Matching a target band gap within a set of crystals that contain indium

Here we search among 10 crystals that contain indium for a crystal with a band gap of 2.0 eV, give or take 0.1 eV. Each candidate is calculated separately with LDA in Quantum ESPRESSO. For these calculations we started from crystal structures that had been relaxed with r2SCAN.

For each candidate the mean atomic mass is known in advance, as the following table shows.

| candidate | mean atomic mass (u) |
|---|---|
| Y2In3N5 (Immm) | 59 |
| InAu3O2 (Pmma) | 123 |
| Ga2InAs3 (P6_3mc) | 80 |
| InBAsN (R3m) | 54 |
| In2Ge2O7 (C2/m) | 44 |
| AlInAsN (P3m1) | 58 |
| AlIn3N4 (Pm) | 53 |
| In6Se (R-3m) | 110 |
| Y3Sc2InN6 (P-3m1) | 46 |
| AlGaInP3 (P3m1) | 51 |

A helpful pattern comes from earlier results for crystals that contain indium: when the mean atomic mass is higher, the band gap is mostly smaller. We use this to decide where to look.

A first calculation for Ga2InAs3 gives 0.0 eV.

This is too low, so we next try a crystal with a lower mean atomic mass: In2Ge2O7, whose mean atomic mass is 44 u. It gives 2.0 eV.

This crystal therefore meets the target of 2.0 eV within the tolerance, and the search stops after two runs.